Controlling the density of NaZnP (P4/nmm) with the strain along [001] under uniaxial stress

The task is to find the strain along [001] under uniaxial stress that gives NaZnP (P4/nmm) a density of 3.58 g/cm³ within 0.01 g/cm³. Each run is a PBE+D3 calculation in Quantum ESPRESSO 7.5. Calculations can only be done at -3, -1.5, 0, +1.5 and +3 %.

I started at 0 %, which gives 3.61 g/cm³. So far the value is too high. The next setting follows from the fact that stretching a crystal usually lowers its density, which points to +3 %. Its result is 3.54 g/cm³. A straight line through the last two runs reaches the target at about +1.3 %. The nearest available setting is +1.5 %, which gives 3.57 g/cm³. This is close enough to 3.58 g/cm³, and the search ends after three runs.